Choosing the biaxial strain in the (0001) plane that gives Ba2N (R-3m) a wanted basal-plane product of resistivity and mean free path

At which biaxial strain in the (0001) plane does the basal-plane product of resistivity and mean free path of Ba2N (R-3m) come to 23.31 ×10⁻¹⁶ Ω m², within 0.10 ×10⁻¹⁶ Ω m²? This is answered with calculations in the unnamed plane-wave code, using PBEsol. We can run calculations at the following settings only: 0, +1, +2 and +3 %.

The first setting tried is 0 %. The calculation gives 22.21 ×10⁻¹⁶ Ω m². The first run was made at a setting at one end of the range, and its value was too low, so only settings on one side remain. The next run therefore uses +2 %, which gives 24.36 ×10⁻¹⁶ Ω m². By a linear estimate, the target lies at about +1.0 %. We take the nearest available setting, +1 %. The result is 23.29 ×10⁻¹⁶ Ω m². This value is close enough to 23.31 ×10⁻¹⁶ Ω m². The search ends after three runs.

Here is the complete list of runs described above. They appear in the order in which they were carried out.

\begin{tabular}{lr}
\hline
strain (\%) & basal-plane product of resistivity and mean free path (×10⁻¹⁶ Ω m²) \\
\hline
0 & 22.21 \\
2 & 24.36 \\
1 & 23.29 \\
\hline
\end{tabular}